# Identification of a crystal with a specified density among crystals that contain chromium

Calculations with r2SCAN in the unnamed plane-wave code were run one candidate at a time to find which of 8 crystals that contain chromium gives a density of 7.906 g/cm³ within 0.200 g/cm³.

The mean atomic mass was known for each candidate in advance:

| candidate | structure | mean atomic mass (u) |
|---|---|---|
| CrNi4 | I4/m | 57.4 |
| CrAgO2 | C2/m | 48.0 |
| Nb2Cr2CN | P4mm | 52.6 |
| CrSi2 | P6_422 | 36.1 |
| CrWAsO | P4/nmm | 81.7 |
| CrMoC2 | P4/mmm | 43.0 |
| Cr2AlN | P6_3/mmc | 36.2 |
| NbCrW2P2 | P4mm | 95.8 |

Previous results for crystals that contain chromium had shown that a higher mean atomic mass was mostly accompanied by a higher density, and the next pick was based on this.

The initial candidate, Cr2AlN, yielded a density of 5.202 g/cm³.

To bring the value up, a higher mean atomic mass was needed. CrNi4, at 57.4 u, was calculated and returned 9.082 g/cm³.

By linear estimate, the target corresponded to a mean atomic mass of about 51.0 u. Nb2Cr2CN was the closest remaining match at 52.6 u and gave 7.728 g/cm³.

The result met the target of 7.906 g/cm³ within the tolerance, so this was the crystal being sought.